# Finding the share of In replaced by Ga that gives AlIn4As3P2 (Cm) a chosen volume per atom

For AlIn4As3P2 (Cm), the volume per atom is to reach 26.0 Å³, within 0.2 Å³. The share of In replaced by Ga needed for this is found with PBEsol calculations in VASP. The available runs are limited to 0, 25, 50, 75 and 100 %.

The first setting is 75 %. It gives 22.7 Å³. This lies below the target. To find the direction, a second run is made at 25 %. The result is 24.8 Å³.

The last step went the right way, but not far enough. The next run is at 0 %, further on. It gives 25.9 Å³. The result is close enough to the target. The search took three runs.